r2SCAN calculations in VASP 6.6.1 are used to find the pressure that gives NbPbNO2 (P4/mmm) a band gap of 0.198 eV. A result within 0.004 eV counts as a match. The choice of setting is limited to 0, 3, 6 and 12 GPa.

At 0 GPa, the first result is 0.241 eV. The first run sat at the edge of the available settings. It came out too high. Settings on only one side are left to try. The run with 6 GPa gives 0.198 eV. This is within the tolerance of the target. The search ends.